The question addressed here was at which biaxial strain in the (010) plane the in-plane stress of Sc2Ga3InN6 (Pm) would equal -6.295 GPa to within 0.600 GPa. It was answered with PET-OMat-S calculations in UPET. The grid of settings comprised -1.5, -0.75, +0.75 and +1.5 % only.

At +0.75 %, the initial calculation yielded 2.978 GPa. The run so far had given a value that was too high. The next setting, -1.5 %, was taken on the side indicated because more stretching needs more tensile stress. It yielded -6.299 GPa. With this result inside the tolerance, the search ended. An interpolation of the results indicated that exactly -6.295 GPa would be obtained at roughly -1.499 %.